The aim is the strain along [010] under uniaxial stress at which the mean nearest-neighbour distance of Ge3SnO8 (Cmmm) comes to 1.8996 Å, within 0.0006 Å. The runs use rigid-ion Morse in LAMMPS. Only the settings -2.4, -1.2, 0, +1.2 and +2.4 % can be computed.

The first run, at 0 %, gives 1.9042 Å.

It is known that stretching a crystal usually moves its atoms apart. The value so far is too high, so the search continues with −1.2 %, which yields 1.8997 Å. The value falls within the tolerance, and no further runs are needed.